Using LAK in VASP, we vary the biaxial strain in the (001) plane for Hf2SiSnO8 (I-4m2) until its density comes to 7.56 g/cm³, within 0.03 g/cm³. We can run the calculations at -3, -1.5, 0, +1.5 and +3 %, and at no other settings.

At 0 %, the first result is 7.26 g/cm³.

The current result is too low. We know that stretching a crystal usually lowers its density, so we move to -1.5 %, and the value there is 7.41 g/cm³.

A straight line through the last two runs reaches the target at about -3.0 %. The nearest available setting is -3 %, which gives 7.55 g/cm³.

This is within the tolerance, so the search ends here.

The runs described above are listed here in the sequence in which they were done.

| strain (%) | density (g/cm³) |
|---|---|
| 0 | 7.26 |
| -1.5 | 7.41 |
| -3 | 7.55 |